Searching crystals of space group Pm for a target mean nearest-neighbour distance

Among 14 crystals of space group Pm, one with a mean nearest-neighbour distance of 2.052 Å, within 0.030 Å, is sought. Candidates are calculated one at a time with PBEsol in VASP. The known mean atomic masses of the candidates are listed below.

| candidate | mean atomic mass (u) |
|---|---|
| Na2TaNbO6 | 41.58 |
| TiCoNi2Ge4 | 64.34 |
| Ga2InBAs4 | 70.60 |
| Al5Ga2InAs6N2 | 54.17 |
| Y2Sc6AlInN10 | 36.47 |
| Al2GaInSb4 | 90.69 |
| Al5CoNi2CuIr | 56.70 |
| Ni2Ru2SiGe3 | 70.69 |
| ZrPtSiGe | 96.75 |
| InSbTe2S | 104.77 |
| Ca2BrCl3 | 44.40 |
| MgZnCd2O4 | 47.31 |
| Mo4SiGe7 | 76.69 |
| Fe3PtB4 | 50.73 |

Among crystals of space group Pm, a higher mean atomic mass mostly goes with a larger mean nearest-neighbour distance, according to earlier results. The choice of candidate follows this. The search starts with Al5Ga2InAs6N2, which gives 2.208 Å. The result is too high. Next is Na2TaNbO6, whose mean atomic mass is lower at 41.58 u, and it gives 2.045 Å. This crystal meets the target within the tolerance, which ends the search.